This search runs through 12 gold-doped crystals, one PBEsol calculation in VASP at a time, until a change in volume per atom of 3.074 %, within 0.100 %, turns up.

The following table collects the distance to the site's neighbours of each candidate, as known from earlier calculations.

| candidate | crystal structure | defect | mean distance to neighbours (Å) |
|---|---|---|---|
| In2Pt | antifluorite | Au-doped, cell of 24 atoms | 2.8183 |
| InAs | zinc blende | Au-doped, cell of 32 atoms | 2.4975 |
| Zn2CdSeS2 | P3m1 | Au-doped, cell of 24 atoms | 2.4854 |
| MgZnGe2O6 | R3 | Au-doped, cell of 40 atoms | 2.1542 |
| NiSi3P4 | I-42m | Au-doped, cell of 32 atoms | 2.3551 |
| ZnGa2O4 | spinel | Au-doped, cell of 28 atoms | 2.1326 |
| CoIrSi4 | R-3m | Au-doped, cell of 24 atoms | 2.5328 |
| Cu2Sb | P4/nmm | Au-doped, cell of 24 atoms | 2.7641 |
| Mg2SiSnO6 | R3 | Au-doped, cell of 40 atoms | 2.2768 |
| PtIr | Pmmn | Au-doped, cell of 32 atoms | 2.7722 |
| Ag2S | Cmcm | Au-doped, cell of 24 atoms | 2.5784 |
| BaNiO3 | P6_3mc | Au-doped, cell of 30 atoms | 2.0053 |

Earlier results for gold-doped crystals show that those with a larger distance to the site's neighbours mostly have a smaller change in volume per atom. This trend guides the choice of candidates. We begin with Au-doped Zn2CdSeS2, which gives 0.737 %. That is too low, so we pick a crystal with a smaller distance to the site's neighbours: Au-doped BaNiO3, with 2.0053 Å. It gives 3.580 %. The last two results, joined by a straight line, suggest a distance to the site's neighbours of about 2.0907 Å. Among those left, Au-doped ZnGa2O4 (2.1326 Å) fits best. Its result is 2.929 %. After three runs, the search ends without a match. The results so far and the rule that guides the search put the distance to the site's neighbours of the wanted crystal between 2.0053 Å and 2.1326 Å, yet none of the untried candidates falls in that range. The closest result belongs to Au-doped ZnGa2O4, at 2.929 %.